## Finding the strain along [1-100] under uniaxial stress that gives GeTe (R3m) a chosen volume per atom

For GeTe (R3m), we search for the strain along [1-100] under uniaxial stress that brings the volume per atom to 26.213 Å³, accepting any result within 0.010 Å³. All runs use PBEsol in the unnamed plane-wave code. Runs are available at -1, -0.5, 0, +0.5 and +1 % and at no other settings.

Starting at 0 %, we get a result of 26.188 Å³.

The value obtained so far is too low. Since stretching a crystal usually gives it more volume, the next run uses +0.5 %, which gives 26.242 Å³. The target of 26.213 Å³ is bracketed by the results of the adjacent settings 0 % and +0.5 %, and neither result lies within the tolerance. This ends the search without a match. The best available is 0 %, with 26.188 Å³, while a straight line between the two results gives about +0.23 % as the setting that would reach the target.